I searched 10 crystals that contain barium for a shear modulus of 60 GPa within 3 GPa. The shear modulus of each candidate was computed individually with MACE-MPA-0 in MACE. Earlier calculations provide the following values of the formation energy for the candidates.

```
candidate             structure  formation energy (eV/atom)
Ba4HfTi2SnO12            I4/mmm                      -3.067
BaFeCoAs2                 I-4m2                      -0.580
Ba2Hf2S5O                I4/mmm                      -2.084
Ba4NaBi3O                I4/mcm                      -1.253
Ba2Sr7                    P-3m1                       0.008
Ba2HfTiO6                P4/mmm                      -3.364
Ba3LaTaAl3O12              Amm2                      -3.069
BaSrZn2Ge2                P-6m2                      -0.506
BaSiO3         cubic perovskite                      -2.581
BaAgBi                 P6_3/mmc                      -0.666
```

For crystals that contain barium, earlier results indicate that the shear modulus is mostly lower where the formation energy is higher. I chose the candidates accordingly.

A first calculation for BaSiO3 gave 101 GPa. With the result too high, a higher formation energy was called for, and Ba4NaBi3O (-1.253 eV/atom) came next, giving 15 GPa. From the last two results, a linear estimate pointed to a formation energy of about -1.948 eV/atom. Among the remaining candidates, Ba2Hf2S5O was closest, with -2.084 eV/atom, and its result was 41 GPa. The results and the search rule place the wanted crystal at a formation energy between -2.581 eV/atom and -2.084 eV/atom. Because no untried candidate lies in that range, the search ends here after three runs. Of the crystals computed, Ba2Hf2S5O came nearest, at 41 GPa.